The question is which of 9 films that contain carbon has an ionisation energy of 4.514 eV, within 0.030 eV. I calculated candidates one at a time using PBE in VASP. Structure relaxation was done earlier with PBEsol, and I kept those structures here.

The band gap of each candidate is already known from earlier calculations, and I list it in the table below.

```
candidate         crystal structure              film  band gap (eV)
BaCO3(100)                     C2/m            13.5 Å           3.92
TiSiGeC(11-20)                 P3m1             3.6 Å           0.25
Al6SeC3S2(10-10)               P31m            15.5 Å           1.50
Al2CS(11-20)                   P3m1             5.2 Å           0.81
CaC2(010)                      C2/c             8.2 Å           2.00
SnGeSiC(11-20)                  R3m             7.5 Å           0.15
SnC(11-20)                 wurtzite  10.7 Å, H-capped           1.95
In2CS(11-20)                   P3m1             7.6 Å           0.51
KLaC2O6(100)                 Pmn2_1            10.2 Å           3.53
```

Earlier results for films that contain carbon show that those with a larger band gap mostly have a higher ionisation energy. I used this to guide the choice.

1. I started with SnC(11-20), which gives 4.563 eV.
2. Too high. I moved to Al6SeC3S2(10-10), whose band gap is smaller at 1.50 eV, and got 4.675 eV.
3. Al6SeC3S2(10-10) broke the rule of thumb, moving away from the target, so band gap is only a rough guide. The search continued. Since the result is above the target, I picked Al2CS(11-20), with a smaller band gap of 0.81 eV. Its result is 4.514 eV.

That matches the target of 4.514 eV within the tolerance, so this crystal is the one, found after three runs.